Tuning the lattice parameter a of CuBiF4 (R-3m) through the pressure

Aim: find the pressure at which CuBiF4 (R-3m) has a lattice parameter a of 3.998 Å, within 0.001 Å, using r2SCAN in VASP. The only available settings are 0, 2.5, 5, 7.5 and 10 GPa.

First run at 0 GPa: 4.052 Å. The value so far is too high. Since pressure usually shortens the lattice parameters, the next run uses 2.5 GPa, which gives 4.029 Å. A straight line through the last two runs reaches the target at about 5.9 GPa. The nearest available setting, 5 GPa, gives 4.011 Å. Drawing a straight line through the last two results puts the target near 6.8 GPa. The closest available setting is 7.5 GPa, which gives 3.998 Å. The target, 3.998 Å, is reached within tolerance, so the search ends here after four runs.